This page tracks a search among 11 crystals of space group P3m1. The goal is a density of 2.857 g/cm³, give or take 0.200 g/cm³. Candidates are calculated one by one with PBE in VASP 6.6.1. We list the mean atomic mass of each candidate, which is already known.

| candidate | mean atomic mass (u) |
|---|---|
| Si2C | 22.73 |
| GaInN2 | 53.14 |
| Ga2Cd3O | 82.11 |
| Zn7O | 59.21 |
| Zn2CdTe3 | 104.33 |
| MgCd2Te3 | 105.32 |
| Si2Cl | 30.54 |
| Cd4Se3 | 98.08 |
| MgBe2SO2 | 17.73 |
| Tb3YPb | 154.58 |
| Ti2BeAlB | 28.51 |

Earlier results for crystals of space group P3m1 show a trend. Those with a higher mean atomic mass mostly have a higher density. We use this to guide the choice.

We start with Tb3YPb. The result is 7.821 g/cm³. Since the value is too high, we look for a lower mean atomic mass. GaInN2 has 53.14 u. It gives 6.344 g/cm³. Too high. We move to a lower mean atomic mass and try MgBe2SO2 (17.73 u). The result is 2.263 g/cm³. Drawing a straight line through the last two results gives a mean atomic mass of about 22.88 u. We pick Si2C, whose mean atomic mass of 22.73 u is closest. It gives 2.935 g/cm³. This crystal matches the target within the tolerance. The search is done.